**Tuning the volume per atom of Zr3HfO8 (P-4m2) by varying the strain along [110] under uniaxial stress**

For Zr3HfO8 (P-4m2), a volume per atom of 11.190 Å³ is wanted, with a tolerance of 0.009 Å³. The strain along [110] under uniaxial stress is changed from run to run, and the volume per atom is calculated each time with PET-MAD-S 1.6 in UPET. The choice of settings is limited, since a run can be set up only at -3, -2, -1 and 0 %.

At 0 %, the first run gives 11.256 Å³.

So far the result is too high. It is known that stretching a crystal usually gives it more volume. Accordingly, −1 % is tried next, and 11.192 Å³ is obtained.

This is within the tolerance, so the search is complete.